The lattice parameter c of Al2O3 (R-3c) should come to 13.34 Å, within 0.02 Å. The question is which share of Al replaced by Ga achieves this, and r2SCAN calculations in VASP 6.6.1 settle it. The calculations could be run only at 0, 25, 50, 75 and 100 %.

A first run at 50 % returns 13.19 Å.

This falls short of the target. With only one run, the right direction is unknown. A second run at 75 % gives 13.35 Å. The value falls within the tolerance. With two runs, the search is complete.